### Finding the pressure that gives InSe (R3m) a set volume per atom

Using PBE+D3(BJ) in VASP, we searched for the pressure giving a volume per atom of 26.23 Å³ for InSe (R3m), to within 0.20 Å³. Only the settings 0, 1.5, 3 and 4.5 GPa were accessible to the calculations.

The first run, at 0 GPa, gave 29.32 Å³. So far the value had been too high. As pressure lowers the volume per atom, the search continued at 3 GPa, where the result was 26.97 Å³. From a straight line through the last two points, the target lay at about 3.9 GPa. The run at 4.5 GPa, the nearest setting, gave 26.18 Å³. This met the target of 26.23 Å³ within the tolerance after three runs in total.